Search among crystals with the rutile structure for a given minimum direct gap

Target: a minimum direct gap of 4.749 eV within 0.100 eV, among 9 crystals with the rutile structure. Each candidate is calculated in turn with HSE06@PBE in GPAW. The structures used had been relaxed with r2SCAN.

Already known mean atomic mass per candidate:

```
candidate  mean atomic mass (u)
CdF2                      50.14
CaCl2                     36.99
CdCl2                     61.10
HfO2                      70.16
CaF2                      26.02
CaI2                      97.96
CaBr2                     66.63
SrBr2                     82.48
ZnF2                      34.46
```

The search is guided by earlier results for crystals with the rutile structure: where the mean atomic mass is higher, the minimum direct gap is mostly smaller.

For CdCl2, the first candidate, minimum direct gap is 3.821 eV. Since the result falls short, the next pick has a lower mean atomic mass: CdF2 at 50.14 u, yielding 4.816 eV. Close enough to 4.749 eV, so this is the crystal sought.